This search looks among 9 crystals that contain tin for one with a minimum direct gap of 2.0 eV, within 0.1 eV. Candidates are calculated one by one with PW91 in Quantum ESPRESSO. All structures come from an earlier relaxation with PBE. All candidates have a known mean atomic mass. The table gives these values.

| candidate | structure | mean atomic mass (u) |
|---|---|---|
| Si4Ge5Sn | Cm | 59.4 |
| Si2Ge3SnN8 | Pm | 36.1 |
| Sr2TiSnO6 | P4/mmm | 43.8 |
| Si3Sn2C5 | P3m1 | 38.2 |
| Zr3Sn3N8 | R-3m | 53.0 |
| SnO2 | P6_222 | 50.2 |
| Si4SnC5 | R3m | 29.1 |
| Sr2TiSnO6 | I4/m | 43.8 |
| TiSn3O8 | I-42m | 44.3 |

Earlier results for crystals that contain tin show a trend. Those with a higher mean atomic mass mostly have a smaller minimum direct gap. We use this to guide the choice.

First, Si4SnC5 is calculated. The result is 2.6 eV. The value exceeds the target. Si3Sn2C5, whose mean atomic mass is higher at 38.2 u, is calculated next. It gives 2.0 eV. The result is close enough to the target of 2.0 eV. This crystal is the answer, found after two runs.